The target is a strain normal to the plane of 0.691 % for ZrSnPb2O6 (R3m), with a tolerance of 0.100 %. We vary the biaxial strain in the (0001) plane and calculate each setting with LDA in VASP. For this question the available settings are -1.6, -0.8, +0.8 and +1.6 %. Intermediate values cannot be run.

The search begins at +0.8 %, with a result of −0.678 %. The result so far is too low, and a crystal that is stretched in a plane usually gets thinner across it. On that basis the search continues with −1.6 %, which returns 1.455 %. Following a straight line through the last two runs leads to roughly −0.74 %. The closest available setting, −0.8 %, yields 0.717 %. This meets the target of 0.691 % within the tolerance, so no further runs are needed.